Searching over the pressure for a wanted lattice parameter a of GaInSe2 (R3m)

At which pressure does the lattice parameter a of GaInSe2 (R3m) reach 3.754 Å, within 0.007 Å? We answer this with calculations using SevenNet-0+D3(BJ) in SevenNet. Only a fixed set of settings is available. These are 0, 2, 4 and 6 GPa.

We begin with 0 GPa. This gives 3.900 Å. So far the result is too high. Since pressure usually shortens the lattice parameters, we move to 2 GPa. The result is 3.845 Å.

By a straight line through the last two points, the target lies at about 5.3 GPa. We run at 6 GPa, the nearest setting. This gives 3.757 Å. The value lies within the tolerance. We stop after three runs.